The aim is to find the biaxial strain in the (10-10) plane at which the effective electron mass of ZnTe (wurtzite) reaches 0.201 mₑ, within 0.004 mₑ. Calculations with HSE06 in VASP 6.6.1 answer this. The set of possible settings was limited to -2.4, -1.6, -0.8 and 0 %.

The first run, at 0 %, gives 0.116 mₑ. Since the first setting lies at one end of the range, a result that is too low leaves only one side open. The search moves to −0.8 %. This run gives 0.118 mₑ. The direction was right, but the step was too small. A run at −1.6 % goes further and yields 0.150 mₑ. The last two runs suggest, on a straight line, a setting of about −2.88 %. The closest available choice is −2.4 %, which gives 0.203 mₑ. The result is within the tolerance. No further runs are needed.